Matching a wanted density of states near the Fermi level within crystals that contain lanthanum

The goal is a crystal with a density of states near the Fermi level of 0.56 states/eV per atom. A deviation of up to 0.02 states/eV per atom is accepted. There are 12 crystals that contain lanthanum to choose from. We calculate them one by one with PBE in CP2K.

The mean nearest-neighbour distance of each candidate is known from earlier calculations. The values are listed below.

| candidate | mean nearest-neighbour distance (Å) |
|---|---|
| LaAl2As2 (P-3m1) | 2.653 |
| LaScSn (I4/mmm) | 3.193 |
| LaCo2SiGe (I4mm) | 2.480 |
| LaYRu4Sb4 (C2/m) | 2.765 |
| LaCu2Si (R-3m) | 2.605 |
| NaLaTi2S6 (P4/mmm) | 2.552 |
| LaYTi2O6 (P4/mmm) | 2.112 |
| LaPt2Si2 (I4/mmm) | 2.646 |
| LaPt2Si (R-3m) | 2.690 |
| LaYRu4P4 (C2/m) | 2.504 |
| LaC2 (I4/mmm) | 1.742 |
| LaScB4C4 (P4/m) | 1.765 |

Among crystals that contain lanthanum, earlier results link a larger mean nearest-neighbour distance to a higher density of states near the Fermi level in most cases. This guides the search.

1. LaPt2Si2 is calculated first. It gives 0.59 states/eV per atom.
2. Since the result is too high, LaCu2Si comes next. Its mean nearest-neighbour distance of 2.605 Å is smaller. The calculation gives 0.56 states/eV per atom.

This is the crystal that was sought.